### Screening crystals that contain barium by minimum direct gap

From 13 crystals that contain barium, find one with a minimum direct gap of 1.8 eV, to within 0.1 eV. Candidates are calculated singly with PBEsol in the unnamed code.

For all candidates, the mean atomic mass is given below:

```
candidate,structure,mean atomic mass (u)
Ba2LaNbO6,C2/m,60.25
BaO,rock salt,76.66
BaZrO3,I4/mcm,55.31
BaTiO3,R3m,46.64
BaZnBO3F,P-6,40.07
BaNaIrH6,F-43m,39.84
BaS,rock salt,84.70
BaSnO3,cubic perovskite,60.81
BaTe,rock salt,132.47
BaO,NiAs type,76.66
BaF2,P6_3/mmc,58.44
BaTiO3,P4mm,46.64
BaAg2GeS4,I-42m,69.24
```

Since earlier results for crystals that contain barium mostly pair a higher mean atomic mass with a smaller minimum direct gap, this trend directs the search.

For BaTiO3 (P4mm), the first candidate, the calculation gives 2.2 eV. Since the value is too high, the search moves to a higher mean atomic mass. The choice is BaZrO3 (55.31 u), which gives 3.3 eV. This is a step in the wrong direction: BaZrO3 does not follow the rule of thumb, showing that mean atomic mass is not the only factor. The search continues. Since the value is too high, the search moves to a higher mean atomic mass. The choice is BaO (rock salt) (76.66 u), which gives 1.8 eV. The search therefore ends here, after three runs, with the crystal that reaches 1.8 eV.